Finding the biaxial strain in the (0001) plane that gives GaAlN2 (P3m1) a chosen minimum direct gap

Using GPAW with HSE06@PBE, we search for the biaxial strain in the (0001) plane giving GaAlN2 (P3m1) a minimum direct gap of 3.905 eV, within 0.006 eV. Prior to these calculations, each structure was relaxed using PBE. We can run at -3, -2, -1 and 0 % only.

We start at 0 % and obtain 3.845 eV. Because the first run already sat at one end of the range and came out too low, the search can only move to one side. With -2 %, the result is 3.944 eV. Next, a linear estimate: about -1.2 %. The nearest available setting is -1 %, and it gives 3.904 eV. That is close enough to the target of 3.905 eV, and the search stops here.